Which share of P replaced by As gives Au4Pb2SbP3 (Cm) the wanted volume per atom

At which share of P replaced by As does the volume per atom of Au4Pb2SbP3 (Cm) reach 24.436 Å³, within 0.100 Å³? We answer this with PET-MAD-S 1.6 calculations in UPET 0.3.1. The calculations can be set up for the following settings and no others: 0, 33.3, 66.7 and 100 %.

At 66.7 %, the first calculation yields 25.350 Å³. Too high, but a single point does not tell the direction. The second run, at 0 %, gives 23.501 Å³. From the last two runs, a linear estimate gives roughly 34 %. The nearest setting is 33.3 %, with a result of 24.498 Å³. This falls within the tolerance. The search is complete after three runs.